The aim was to find the pressure at which the volume per atom of Sn (diamond) reached 33.13 Å³, within 0.20 Å³. This was answered with PBE calculations in Quantum ESPRESSO 7.5. Only the settings 0, 2, 4 and 6 GPa were available for the runs.

A first run at 0 GPa gave 36.83 Å³. With the value so far too high, the search moved to the side indicated by the physics, because pressure lowers the volume per atom. The run at 2 GPa gave 35.06 Å³. From the last two runs, a linear estimate pointed to about 4.2 GPa. At 4 GPa, the nearest setting available, the result was 33.68 Å³. The step had helped but fell short, and a run further on at 6 GPa gave 32.55 Å³. No setting met the tolerance. The target of 33.13 Å³ lay between the results for the neighbouring settings 4 GPa and 6 GPa, but neither was close enough. The closer of the two was 4 GPa, with 33.68 Å³. A straight line between the two results reached the target at about 5.0 GPa.

A record of all runs, in the order in which they were performed, is given below.

```
pressure (GPa)  volume per atom (Å³)
0                              36.83
2                              35.06
4                              33.68
6                              32.55
```